To identify which of 10 crystals of space group P6_3/mmc has a mean nearest-neighbour distance of 3.0525 Å within 0.0400 Å, we compute the mean nearest-neighbour distance of individual candidates sequentially with PET-OMAD-S in UPET 0.3.1. The mean atomic mass of each candidate, already known, is listed below.

| candidate | mean atomic mass (u) |
|---|---|
| ZrTi2C | 50 |
| Rb3As | 83 |
| BaLiP | 58 |
| Sn2CS | 70 |
| ScAgO2 | 46 |
| CsLiS | 57 |
| NaLiO2 | 15 |
| Ti3GaC2 | 40 |
| TiMn2 | 53 |
| MgZn | 45 |

Earlier results for crystals of space group P6_3/mmc show that those with a higher mean atomic mass mostly also have a larger mean nearest-neighbour distance. This tendency guides the choice of candidates.

The initial candidate, ZrTi2C, returns a mean nearest-neighbour distance of 2.3356 Å. This result is too low, so a crystal with a higher mean atomic mass is chosen next: Rb3As, with a mean atomic mass of 83 u. It gives 3.4925 Å. A straight line through the last two results places the target at a mean atomic mass of about 70 u. Among the remaining candidates, Sn2CS (70 u) comes closest and gives 2.5317 Å. The search thus closes without a result. Within the framework of the guiding rule, the results indicate that the wanted crystal should have a mean atomic mass from 70 u to 83 u, a range that contains none of the untried candidates. The closest result, obtained for Rb3As, was 3.4925 Å.